The candidates are 14 cadmium-doped crystals. The goal is a change in volume per atom of 1.083 %, within 0.100 %. Each candidate is calculated separately with PBEsol in VASP. For each candidate, the distance to the site's neighbours is already known from earlier calculations. The table shows these values.

| candidate | crystal structure | defect | mean distance to neighbours (Å) |
|---|---|---|---|
| Al2AsPO8 | I-4 | Cd-doped, cell of 24 atoms | 2.1264 |
| AlAs | zinc blende | Cd-doped, cell of 32 atoms | 2.5917 |
| Al4CuRu | R-3m | Cd-doped, cell of 24 atoms | 2.6067 |
| GaInS3 | R32 | Cd-doped, cell of 30 atoms | 2.6447 |
| Ti6AuIr | Pm-3 | Cd-doped, cell of 32 atoms | 2.8486 |
| AlIn4Sb4As | R3m | Cd-doped, cell of 30 atoms | 2.7611 |
| Sc2TaNbO8 | P2 | Cd-doped, cell of 24 atoms | 2.2342 |
| Ba2CuClO2 | R-3m | Cd-doped, cell of 24 atoms | 2.1208 |
| Sc2Si2O7 | Fd-3m | Cd-doped, cell of 44 atoms | 2.1409 |
| Ta2AlC | P6_3/mmc | Cd-doped, cell of 32 atoms | 2.9859 |
| Al2In3As4P | R3m | Cd-doped, cell of 30 atoms | 2.6222 |
| MgPd5P | P4/mmm | Cd-doped, cell of 28 atoms | 2.8122 |
| Cu2Ag | P-3m1 | Cd-doped, cell of 27 atoms | 2.7165 |
| In3SbAsP | P3m1 | Cd-doped, cell of 24 atoms | 2.7037 |

In earlier results for cadmium-doped crystals, the distance to the site's neighbours and the change in volume per atom mostly move in opposite directions. Candidates with a larger distance to the site's neighbours are therefore expected to have a smaller change in volume per atom. This guides the choice.

The first candidate is Cd-doped Ba2CuClO2. Its change in volume per atom comes out as 1.823 %. The value is too high. Cd-doped Sc2TaNbO8 is calculated next, because its distance to the site's neighbours of 2.2342 Å is larger. The result is 2.453 %. Cd-doped Sc2TaNbO8 breaks the expected tendency. Its result is further from the target than before. The distance to the site's neighbours is therefore not the only factor. Since the value is too high, the next crystal needs a larger distance to the site's neighbours. Cd-doped AlAs has a distance to the site's neighbours of 2.5917 Å. Its calculated value is 1.066 %. The target of 1.083 % is met by this crystal. The search stops after three runs.